Finding the biaxial strain in the (0001) plane at which SiPbP2 (R3m) reaches a target in-plane stress

The in-plane stress of SiPbP2 (R3m) is to reach 1.94 GPa, within 0.20 GPa, by a suitable choice of biaxial strain in the (0001) plane. Calculations with PBE+D3(BJ) in ABINIT find it. We may compute the crystal at -1.6, -0.8, +0.8 and +1.6 % and at no other setting.

The first run, at -1.6 %, gives -1.68 GPa. Because more stretching needs more tensile stress, a result that is too low calls for +0.8 % next. It gives 0.98 GPa. A straight line through the last two runs reaches the target at about +1.67 %. The nearest available setting is +1.6 %, which gives 1.89 GPa. Close enough to 1.94 GPa, within the tolerance. Done.

The following table summarizes every run described above, in order.

| strain (%) | in-plane stress (GPa) |
|---|---|
| -1.6 | -1.68 |
| 0.8 | 0.98 |
| 1.6 | 1.89 |